Here I try to find, out of 12 crystals of space group P-3m1, one whose Fermi velocity is 4.1 ×10⁵ m/s within 0.2 ×10⁵ m/s. Each candidate is calculated separately with PBEsol in VASP 6.6.1. The geometries used here had been relaxed with PBE in advance.

I already have the mean atomic mass for every candidate, as listed here.

```
candidate,mean atomic mass (u)
Mo2C,68
CoNiAs2,67
AuPtSn2,157
WMoN2,77
CuAuSn2,124
ZrMoN2,54
Fe2Ni,57
CrNiTe2,91
TiCrO2,33
CrWN2,66
TaMoN2,76
Ti2CN,30
```

Earlier results for crystals of space group P-3m1 show that those with a higher mean atomic mass mostly have a higher Fermi velocity. I used this to choose among the candidates.

I start with TiCrO2, whose Fermi velocity comes out at 1.8 ×10⁵ m/s.

To bring the value up, I pick CrWN2, with a higher mean atomic mass (66 u), and get 4.4 ×10⁵ m/s.

That is too high, so I take a crystal with a lower mean atomic mass next: Fe2Ni, with 57 u. It gives 2.6 ×10⁵ m/s.

The search ends here with no match. Judging by what I have computed and by the rule I followed, the mean atomic mass should lie between 57 u and 66 u. Among the candidates I have not yet tried, none lies there. Of all the crystals I did compute, CrWN2 came closest, with 4.4 ×10⁵ m/s.